We determine, with PBE in ABINIT 10.8.3, the pressure at which Si (Pm-3m) attains a Fermi velocity of 13.331 ×10⁵ m/s to within 0.010 ×10⁵ m/s. Calculations are available only at 0, 2.5, 5 and 10 GPa.

Starting at 0 GPa gives 13.099 ×10⁵ m/s. The opening run at an extreme setting came out too low, which leaves settings on one side only. At 5 GPa, the value is 13.229 ×10⁵ m/s. The linear estimate is about 8.9 GPa. Its nearest available setting, 10 GPa, returns 13.327 ×10⁵ m/s. With this result within tolerance, the search for 13.331 ×10⁵ m/s ends.